**Volume per atom of TaVO4 (Cmmm) as a function of strain along [001] under uniaxial stress**

At which strain along [001] under uniaxial stress does TaVO4 (Cmmm) attain a volume per atom of 11.24 Å³, to within 0.01 Å³? This was determined from PBE calculations performed with VASP. Calculations are available only at the following settings: -1.2, 0, +1.2 and +2.4 %.

The first setting, 0 %, gives a value of 11.29 Å³.
It is known that stretching a crystal usually gives it more volume. As the value so far was too high, the search moved to -1.2 %, where the result was 11.23 Å³.
The result is within the tolerance, so no further runs were required.